We look for the biaxial strain in the (0001) plane at which ZnPbI4 (P3m1) has a strain normal to the plane of -0.927 %, within 0.200 %, and run CHGNet 0.3.0+D3(BJ) calculations in the chgnet package to find it. Only -2.4, -1.2, +1.2 and +2.4 % are available as settings for the runs.

Our first run uses +2.4 % and returns -2.187 %.
With the value too low, we turn to -1.2 %, because a crystal that is stretched in a plane usually gets thinner across it. This run gives 1.055 %.
Fitting a straight line to the last two runs puts the target near +1.0 %. We take +1.2 %, the closest setting, which yields -1.054 %.
The result falls within the tolerance, and we stop after three runs.